**Picking one of the films that contain silicon by its work function**

Among 11 films that contain silicon, one with a work function of 3.01 eV is wanted. Results within 0.05 eV count as a match. The work function comes from r2SCAN calculations in VASP, done for one candidate after another. The table below lists the mean nearest-neighbour distance of each candidate. These values come from earlier calculations.

```
candidate         crystal structure    film  mean nearest-neighbour distance (Å)
TiPdSi2(010)                 P2_1/m   3.5 Å                               2.4369
FeSi(001)                     P2_13   8.8 Å                               2.2961
ZrTiSi4(001)                   C2/m  21.7 Å                               2.5041
CoNiSi3Ge(11-20)                R3m   5.7 Å                               2.3166
VCoSi(110)             half-Heusler   7.6 Å                               2.2515
TiTaSi4(110)                   F222   6.2 Å                               2.4372
LaNiSi2(001)                   Cmcm   4.1 Å                               2.4779
TiIrSi2(001)                 P2_1/m  12.0 Å                               2.4128
W2MoSi4Ge2(100)                Fmm2   6.9 Å                               2.5363
BaPtSi3(100)                   I4mm   8.8 Å                               2.6085
BaAlSi(11-20)                 P-6m2   4.3 Å                               2.7390
```

The choice of candidate follows earlier results. For films that contain silicon, the work function mostly falls as the mean nearest-neighbour distance rises.

1. I started with TiIrSi2(001). The calculation gives 5.00 eV.
2. Since the value is too high, the search moves to a larger mean nearest-neighbour distance. The next candidate is BaAlSi(11-20), with 2.7390 Å. It gives 3.03 eV.

This crystal meets the target. No further candidates need to be checked.